### Screening crystals of four elements by effective electron mass

Among 12 crystals of four elements, we seek one with an effective electron mass of 0.210 mₑ within 0.010 mₑ. The calculations use PBEsol+D3(BJ) as implemented in GPAW, one candidate at a time. We used structures relaxed previously with PBE. Known values of the band gap, from earlier calculations, are listed for each candidate in the table.

| candidate | structure | band gap (eV) |
|---|---|---|
| ZnGeAsP | I2_12_12_1 | 0.52 |
| Zn5CdSe2S4 | P3m1 | 1.16 |
| AlGa2InS6 | Cm | 0.90 |
| Cs2Pb2Cl5F | Amm2 | 2.34 |
| AlGa2InSe6 | Cm | 0.40 |
| LiLaSn2O6 | Fm-3m | 1.33 |
| Au2BiAsO8 | C2 | 1.13 |
| CsPbCl2F | Cmmm | 2.23 |
| AlGaSbAs | I2_12_12_1 | 0.54 |
| AlIn2As2P | Cm | 0.40 |
| MgZn2CdS4 | P3m1 | 1.46 |
| SiGeSn2O8 | Pm | 1.13 |

The choice of candidates follows a trend in earlier results for crystals of four elements. There, a larger band gap mostly comes with a larger effective electron mass.

We compute ZnGeAsP first and obtain 0.041 mₑ. This falls short of the target. The next candidate has a larger band gap. We choose AlGa2InS6, with 0.90 eV, which yields 0.178 mₑ. The result undershoots. A larger band gap should help, so we take SiGeSn2O8 (1.13 eV). It returns 0.215 mₑ. This crystal is therefore the one sought, and the search ends.